The question was at which strain along [100] under uniaxial stress the volume per atom of TiNiMo2Si4 (Pm) came to 13.701 Å³, within 0.006 Å³. This was answered by PBE calculations in CP2K. We could run the calculations at -3, -2, -1 and 0 %, and at no other settings.

Started at −1 %. Result: 13.777 Å³. The value so far was too high. Since stretching a crystal usually gives it more volume, the next run used −3 %, on the side this pointed to, and gave 13.700 Å³.

The search ended here, since the result was inside the tolerance. Total: two runs. By interpolation between the runs, the setting for exactly 13.701 Å³ was about −2.97 %.